A crystal with an effective hole mass of 0.4 mₑ, to within 0.1 mₑ, is to be found among 9 crystals that contain scandium. Each candidate is calculated in turn with r2SCAN+rVV10 in VASP 6.6.1. The structures used here were obtained beforehand by relaxation with r2SCAN.

For each candidate, the band gap had already been calculated. These values are collected in the table below.

```
candidate    structure  band gap (eV)
YScN2             Pmmn            0.4
La2ScAlO6         C2/m            4.5
ScInN2            Pmmn            2.2
La2ScAlO6       P4/mmm            3.4
ScAlIn2N4        I-4m2            1.3
LaScAl2O6        P-3m1            4.0
Sc2TaNbN4O2       Amm2            1.6
Sc5Al3N8          R-3m            0.8
ScTaSiGeO8       I-4m2            4.3
```

Among crystals that contain scandium, a larger band gap has mostly been found together with a larger effective hole mass in earlier results, and the selection was guided accordingly.

Sc2TaNbN4O2 is calculated first. An effective hole mass of 0.6 mₑ is obtained. A crystal with a smaller band gap is required, as the last value is too high. ScAlIn2N4, whose band gap is 1.3 eV, yields 0.8 mₑ. The result for ScAlIn2N4 does not follow the rule of thumb and lies further from the target. Other factors besides the band gap evidently play a part. The search continues. Since the value is too high, a candidate with a smaller band gap is chosen. Sc5Al3N8 (0.8 eV) gives 0.4 mₑ. The target 0.4 mₑ is thereby met, so this crystal was taken as the one looked for.